Lattice parameter a of ScTaGe2O6 (Fm-3m) as a function of pressure

For ScTaGe2O6 (Fm-3m), the pressure is sought that gives a lattice parameter a of 7.974 Å to within 0.003 Å. Each setting is evaluated with r2SCAN in VASP 6.6.1. Because the runs were restricted to 0, 1.5, 3 and 4.5 GPa, intermediate settings are not considered here.

A first calculation is made at 1.5 GPa and gives 7.994 Å. Given that pressure usually shortens the lattice parameters, and that the present value is too high, the setting 3 GPa follows. Its result is 7.973 Å. This lies within the tolerance, and the search ends.